# Finding the thickness of a film with (11-20) faces at which AlN (P6_3/mmc) reaches a target electron affinity

Here the thickness of a film with (11-20) faces is varied until the electron affinity of AlN (P6_3/mmc) comes to 2.33 eV, allowing 0.02 eV either way. Each run is an HSE06 calculation in VASP 6.6.1. Before these calculations, the structures had been relaxed with a different method, PBE. The set of settings is fixed at 5, 6.6, 8.3 and 9.9 Å, and runs outside that set are not possible.

At 6.6 Å the result is 2.54 eV.

Since the result is too high and a single run cannot tell the direction, I checked 9.9 Å as well. The result there is 2.34 eV. That falls within the tolerance around the target, which ends the search.